Let's find, for YCuO2 (P6_3/mmc), the biaxial strain in the (0001) plane at which the strain normal to the plane is −0.374 %, allowing 0.070 % either way. The calculations are done with r2SCAN+rVV10 in the unnamed code. Before guessing, remember that the setting can only be -1, -0.5, +0.5 and +1 %, because those are the runs we are able to do.

First we try −1 %, which gives 0.662 %. We are too high at this point. The physics helps here: a crystal that is stretched in a plane usually gets thinner across it. So we move to +0.5 %, and that gives −0.329 %. That is within the tolerance, so we stop.